## Nb (bcc): choice of biaxial strain in the (001) plane for a target Drude plasma energy

The target is a Drude plasma energy of 9.361 eV for Nb (bcc), with a tolerance of 0.020 eV. The setting varied is biaxial strain in the (001) plane. Each run is an r2SCAN calculation in GPAW. The choice of setting is limited to -3, -1.5, 0, +1.5 and +3 %.

The first calculation is done at 0 %. It gives 9.282 eV. This is too low. One run does not show which way to go, so a second run is made at -1.5 %. It gives 9.369 eV. This lies close enough to the target of 9.361 eV. The search stops after two runs.